The aim is to find the pressure at which AlGa3O6 (Cm) has a lattice parameter c of 5.7818 Å, to within 0.0070 Å. The runs use GFN1-xTB in tblite. We can only run the calculations at 0, 2.5, 5, 7.5 and 10 GPa.

The search opens with a run at 0 GPa, which gives 5.8916 Å. Because pressure usually shortens the lattice parameters and the current value is too high, the next setting to try is 5 GPa. This yields 5.8183 Å. A straight line through the last two runs reaches the target at about 7.5 GPa. The nearest available setting is 7.5 GPa, which gives 5.7856 Å. That is within the tolerance, and the search ends after three runs.